Crystals that contain aluminium: screening for a target minimum direct gap

Target for this search: a minimum direct gap of 2.3 eV, within 0.1 eV, among 12 crystals that contain aluminium. The candidates are calculated one by one with PBE+D3(BJ) in SIESTA. The mean atomic mass of each candidate, known beforehand, is given in the table below.

```
candidate           mean atomic mass (u)
AlIn2Sb3 (I-4m2)                   103.7
AlIn3As3P (P3m1)                    78.4
LiAlSi2N4 (I-4)                     18.3
Al2Ga2AsP3 (Fmm2)                   45.2
AlInP2 (F-43m)                      50.9
Al2Ga2As3P (Cm)                     56.1
Al2Ga2Sb3As (Fmm2)                  79.2
Al2AsP (R3m)                        40.0
AlAgS2 (R3m)                        49.7
AlB5N6 (P-62m)                      13.8
AlGaO3 (R-3c)                       28.9
Al7SbAs2P4 (Cm)                     41.7
```

For crystals that contain aluminium, previous results indicate that the minimum direct gap is mostly smaller when the mean atomic mass is higher. This is used to order the candidates.

For AlIn3As3P, the first candidate, the calculation gave 0.3 eV.

The result falls short of the target. The next candidate is therefore Al2AsP, whose mean atomic mass is lower at 40.0 u. Its result was 2.3 eV.

This identifies the crystal in question, and no further candidates were examined.